Finding the pressure that gives InFeCo2 (Heusler) a target maximum zone-centre phonon frequency without LO shift

The aim of this search is to find the pressure at which the maximum zone-centre phonon frequency without LO shift of InFeCo2 (Heusler) reaches 267.0 cm⁻¹, within 1.0 cm⁻¹. Each run is a PBEsol calculation in VASP 6.6.1. No run can be made at settings other than 0, 3, 6 and 9 GPa.

The starting point is 0 GPa, and the result there is 246.0 cm⁻¹. The first run used the setting at one end of the available range, and its result was too low. Only settings on one side of it remain, so the next run uses 6 GPa, which gives 260.0 cm⁻¹.

A linear estimate from the last two results places the target near 9.0 GPa. The next run is therefore at 9 GPa, the closest setting available, and it gives 266.4 cm⁻¹. This value matches 267.0 cm⁻¹ within the tolerance, which ends the search.